Mean nearest-neighbour distance of CoCl2 (single layer) as a function of biaxial strain in its plane

Using PBE in the unnamed code, runs at several settings of the biaxial strain in its plane are made until the mean nearest-neighbour distance of CoCl2 (single layer) lies within 0.002 Å of 2.463 Å. The available settings are limited to 0, +1.2, +2.4 and +3.6 %.

The search begins at 0 %, with a result of 2.441 Å. The value so far is too low. Since stretching a crystal usually moves its atoms apart, the next setting is +2.4 %, which gives 2.462 Å. With this result inside the tolerance, the search is complete after two runs.